Target volume per atom within crystals of four elements

Using PBE+D3(BJ) in GPAW 26.7.0, candidates from 12 crystals of four elements are calculated in turn to find a volume per atom of 26.700 Å³, within 0.500 Å³.

Each candidate is listed with its mean atomic mass, which is already known.

| candidate | mean atomic mass (u) |
|---|---|
| YTaIBr7 (P1) | 95.61 |
| Sn4TeSe6S (Cm) | 92.36 |
| VInSe2O2 (P-6m2) | 59.28 |
| ZrHfTe2Se2 (P2/m) | 113.81 |
| VBi2SbI2 (P-6m2) | 140.74 |
| Pd2Te2SeS (P3m1) | 96.51 |
| Nb2AsPS6 (Cm) | 48.41 |
| Li2PbPN (P4/mmm) | 53.21 |
| NaSbTeSe (Pmn2_1) | 87.83 |
| PtMoTe2S2 (P-6m2) | 101.73 |
| ZnAl2P2I2 (Fmm2) | 62.16 |
| TiPtMo2S8 (P3m1) | 57.61 |

The choice follows earlier results for crystals of four elements: those with a higher mean atomic mass mostly have a larger volume per atom as well.

1. The search begins with VInSe2O2, whose volume per atom is 15.952 Å³.
2. Since the value is too low, PtMoTe2S2 is tried next for its higher mean atomic mass of 101.73 u. It gives 20.716 Å³.
3. To raise the result, the next crystal has a higher mean atomic mass: VBi2SbI2, at 140.74 u. Its calculation gives 28.500 Å³.
4. Since the value is too high, ZrHfTe2Se2 is tried next for its lower mean atomic mass of 113.81 u. It gives 26.400 Å³.

Found after four runs: this crystal is within the tolerance of the target value.